We searched among 13 crystals that contain gallium for one with an elastic constant C12 of 128.60 GPa, within 4.00 GPa, calculating the elastic constant C12 of one candidate at a time with MACE-MPA-0+D3(BJ) in MACE.

The table below lists the formation energy of each candidate, taken from earlier calculations.

```
candidate    structure  formation energy (eV/atom)
AlGaIn3As5         R3m                     -0.2268
Ga2In2Bi3As        R3m                      0.0281
YGaO3             P3m1                     -2.7514
ScAlGa2O6           R3                     -2.7671
Ga2InCuO4        P-6m2                     -1.5509
AlGaIn2S6        P-6m2                     -0.7560
Ga4Se3S           P3m1                     -0.6265
Lu2AlGaO6        P-6m2                     -3.2937
Sc4GaN5           R-3m                     -1.7367
Ba2TaGaN4         P4mm                     -0.9398
GaInSb2           P3m1                     -0.0660
Ga3In5S8          P3m1                     -0.6285
GaInSe2          P-6m2                     -0.5369
```

Among crystals that contain gallium, earlier results showed that the elastic constant C12 was mostly lower where the formation energy was higher. The search followed this trend.

For the first candidate, Sc4GaN5, the calculation gave 123.52 GPa. The last value fell short of the target, so YGaO3, with its lower formation energy of -2.7514 eV/atom, was calculated next, giving 126.52 GPa. The value was close enough to 128.60 GPa, and the search stopped with this crystal.